We are looking for a crystal among 11 phosphorus-doped crystals whose substitution energy is 3.9 eV, give or take 0.2 eV. Each candidate is calculated separately with SevenNet-0 in SevenNet 0.13.0.

For each candidate, the change in volume per atom is known from previous calculations:

| candidate | crystal structure | defect | change in volume (%) |
|---|---|---|---|
| Mg2Zn3CdO6 | P3m1 | P-doped, cell of 36 atoms | 2.39 |
| Ga2O3 | C2/m | P-doped, cell of 30 atoms | 4.53 |
| Hf3Ti2N5 | C2/m | P-doped, cell of 30 atoms | 2.94 |
| GaAlN2 | R3m | P-doped, cell of 28 atoms | 5.33 |
| Si4GeC3 | Pmm2 | P-doped, cell of 32 atoms | 3.39 |
| Mg3SeO2 | P-3m1 | P-doped, cell of 24 atoms | 7.68 |
| SiSn5C6 | P31m | P-doped, cell of 36 atoms | 1.79 |
| IrRuO4 | Cmmm | P-doped, −1.5% biaxial strain in the (100) plane, cell of 24 atoms | 2.81 |
| PdTe2 | CdI2 type | P-doped, cell of 27 atoms | -0.32 |
| TiSi4C5 | R3m | P-doped, cell of 40 atoms | 3.14 |
| Zn3CdO4 | P3m1 | P-doped, cell of 32 atoms | 3.55 |

We can use a trend from earlier results here. For phosphorus-doped crystals, those with a larger change in volume per atom mostly also have a higher substitution energy.

1. We start with P-doped Si4GeC3, which gives 0.4 eV.
2. To bring the result up, we choose P-doped Mg3SeO2, whose change in volume per atom of 7.68 % is larger. Its result is 5.2 eV.
3. Too high. We pick P-doped Ga2O3, whose change in volume per atom is smaller at 4.53 %, and obtain 5.8 eV.
4. The result for P-doped Ga2O3 breaks the rule of thumb, a reminder that the change in volume per atom is not the only factor. The search continues. To bring the result down, we choose P-doped Zn3CdO4, whose change in volume per atom of 3.55 % is smaller. Its result is 3.8 eV.

We found it: P-doped Zn3CdO4 comes out at 3.8 eV, within tolerance, after four runs.